The strain along [0001] under uniaxial stress is adjusted until the maximum zone-centre phonon frequency without LO shift of GaAlSb2 (R3m) lies within 1 cm⁻¹ of 331 cm⁻¹. Each run uses LDA as implemented in CP2K. Each calculation must use one of the settings -2.25, -1.5, -0.75 and 0 %. Settings outside this list are not available.

Starting at 0 %, the calculation returns 325 cm⁻¹. The first run was made at an extreme setting. Its result was too low. This left only the settings on one side as candidates. The next choice was −1.5 %, which gave 331 cm⁻¹. The target was 331 cm⁻¹, and this result lies within the tolerance. The search therefore ends.